## Determination of the biaxial strain in the (0001) plane at which Sn2Sb2Te5 (R3m) attains a specified density

At which biaxial strain in the (0001) plane does the density of Sn2Sb2Te5 (R3m) come to 6.18 g/cm³, to within 0.01 g/cm³? This is answered here by r2SCAN+rVV10 calculations using VASP. Calculations are available only at the settings -1, 0, +1 and +2 %.

A first calculation is made at 0 %, with the result 6.23 g/cm³. So far the value is too high. It is known that stretching a crystal usually lowers its density, and the search is therefore moved to +2 %, where 6.12 g/cm³ results.

A linear estimate from the last two results places the target near +0.9 %. The closest setting available is +1 %, which yields 6.18 g/cm³. The tolerance is met, and no further runs are needed. In all, three runs were made.